AM05 calculations in VASP 6.6.1 locate the biaxial strain in the (0001) plane that gives Ag3Sb (P-6m2) a strain normal to the plane of 1.6 %, within 0.2 %. The setup permits calculations at -2, -1, +1 and +2 % and at no other settings.

The search begins at +1 %, which gives −1.0 %. The current result is too low, and a crystal that is stretched in a plane usually gets thinner across it. The search therefore tries −1 % next and obtains 0.9 %.

The linear estimate from the last two runs puts the target near −1.7 %. We run the closest setting, −2 %, and get 1.7 %. This is close enough to 1.6 % to meet the tolerance, so no further runs follow.